Among crystals that contain aluminium, a crystal with the wanted band gap

This search covers 8 crystals that contain aluminium and looks for a band gap of 1.3 eV within 0.1 eV, using PBE+D3(BJ) as implemented in Quantum ESPRESSO 7.5 for one candidate after another. Keep in mind that the geometries were taken from a PBE relaxation done beforehand. The table below lists the mean atomic mass of each candidate, which is already known.

```
candidate	structure	mean atomic mass (u)
GaAlN2	R3m	31.2
GaAlSb2	R3m	85.1
Al5SbAs2P2	R3m	46.8
Al2GaInO6	R3	33.5
LiAlSe2	R3m	48.0
Al3InP4	P-43m	40.0
Al4AsP3	R3m	34.5
K2AlAuI6	P4/mmm	106.4
```

For crystals that contain aluminium, earlier results show a band gap that is mostly smaller where the mean atomic mass is higher. We let this guide which candidate to try. For Al2GaInO6, the first candidate, the band gap is 3.0 eV. Above target, so we go to GaAlSb2, whose mean atomic mass is higher at 85.1 u. Result: 0.1 eV. That is too low, so next we take a crystal with a lower mean atomic mass: LiAlSe2, whose mean atomic mass is 48.0 u. It gives 0.7 eV. Below target, so we go to Al4AsP3, whose mean atomic mass is lower at 34.5 u. Result: 1.3 eV. That is within the tolerance, so this is the crystal we were looking for.